The task is to find, among 12 crystals that contain aluminium, a crystal whose effective electron mass is 0.562 mₑ to within 0.020 mₑ. The effective electron mass is computed with PBEsol in GPAW, one crystal after another.

Before starting, it helps to collect what earlier calculations tell us about the minimum direct gap of each candidate:

```
candidate    structure  minimum direct gap (eV)
AlIn4As2P3          Cm                    0.566
Al3AsP2           P3m1                    2.338
Al3InSbAs3        Ima2                    0.612
BaTiAl2O6       P4/mmm                    0.898
KAl2TlCl8         Cmmm                    3.733
YScAl2In2N6       P3m1                    1.891
AlCd2CuTe4       I-42m                    0.823
AlPO4              I-4                    5.741
Rb2NaAlF6        Fm-3m                    6.992
ScAl2BiO6          R32                    2.450
AlGa2InS6           R3                    1.121
NaAlTe2         I4/mcm                    1.236
```

For crystals that contain aluminium, earlier results suggest a simple rule: a larger minimum direct gap usually means a larger effective electron mass. We let this rule steer the search. The first candidate is Al3AsP2, and its effective electron mass comes out as 0.316 mₑ. As the value falls short of the target, the next candidate is chosen with a larger minimum direct gap. This is AlPO4 (5.741 eV), which yields 0.554 mₑ. The search ends here, since this is the crystal we wanted.